Among 10 crystals that contain cadmium, we looked for a band gap of 2.017 eV to within 0.080 eV, calculating one candidate at a time with PBE0 in VASP. The crystal structures had been relaxed with PBE before these calculations.

Each candidate's mean atomic mass was available before the search:

| candidate | mean atomic mass (u) |
|---|---|
| MgZn2CdSe4 (Pm) | 73 |
| MgCdSn2O6 (Cm) | 47 |
| V2CdP4O14 (P-1) | 27 |
| MgCd3Te2S2 (P3m1) | 85 |
| CdHgTeSe (R3m) | 130 |
| Cd5Te3Se2 (R3m) | 110 |
| Mg2ZnCdO4 (R3m) | 36 |
| Zn5CdO6 (P3m1) | 45 |
| CdS (wurtzite) | 72 |
| Cd5Te3Se2 (I-4m2) | 110 |

Among crystals that contain cadmium, a higher mean atomic mass had mostly gone with a smaller band gap in earlier results, and we chose candidates accordingly. The first candidate was MgCdSn2O6, and its band gap came out as 3.388 eV. Too high. The next candidate, Cd5Te3Se2 (R3m), had a higher mean atomic mass of 110 u and came out at 1.553 eV. A straight line through the last two results put the target at a mean atomic mass of about 94 u. The nearest remaining candidate was MgCd3Te2S2 (85 u), which gave 1.745 eV. The value was below the target. We moved to a lower mean atomic mass and took MgZn2CdSe4 (73 u), which gave 2.823 eV. No crystal was found. The rule used for the search, together with the results up to that point, placed the required mean atomic mass between 73 u and 85 u. None of the remaining candidates had a value there. Of the crystals computed, MgCd3Te2S2 came closest, with 1.745 eV.